### Searching crystals that contain bromine for a target band gap

Among 8 crystals that contain bromine, one with a band gap of 4.97 eV (tolerance 0.10 eV) is wanted. Candidates are calculated singly with PBE+D3 in Quantum ESPRESSO. Structure relaxation was done earlier, with PBE. Known values of the mean atomic mass for the candidates:

| candidate | mean atomic mass (u) |
|---|---|
| Rb3BrCl2 (P-6m2) | 68 |
| Na2LiBr2Cl (P3m1) | 41 |
| Cs3BrCl2 (P-6m2) | 92 |
| NaAgIBr (R3m) | 84 |
| Cs3Rb2KBr3Cl3 (Cmm2) | 80 |
| Cd2AsBr (P3m1) | 95 |
| RbAgIBr (R3m) | 100 |
| Li2BrCl (R-3m) | 32 |

Among crystals that contain bromine, a higher mean atomic mass has mostly gone with a smaller band gap in earlier results. The search uses this to pick candidates. The first candidate is Cs3Rb2KBr3Cl3, with a band gap of 4.24 eV. The value falls short. Rb3BrCl2, with a lower mean atomic mass of 68 u, is tried next and gives 4.23 eV. Rb3BrCl2 goes against the rule of thumb: its result is further from the target, so other factors besides the mean atomic mass matter. Since the value is too low, we choose Na2LiBr2Cl, whose mean atomic mass is lower at 41 u. The result is 4.28 eV. Too low. The next candidate, Li2BrCl, has a lower mean atomic mass of 32 u and gives 5.01 eV. With this result, the sought crystal is found and the search is complete.